The task is to find the biaxial strain in the (0001) plane at which HfS2 (CdI2 type) has a refractive index of 2.89, within 0.01, using PBE+D3(BJ) calculations in VASP. The calculations can only be run at a fixed set of settings: -1.5, 0, +1.5 and +3 %.

Starting at 0 %, the calculation gives 3.01. With the value too high and no direction yet known, the next calculation goes to +1.5 %. It returns 2.94.

Drawing a straight line through the last two results points to roughly +2.6 %. The closest setting on offer, +3 %, yields 2.89. That meets the target within the tolerance, so no further runs are needed.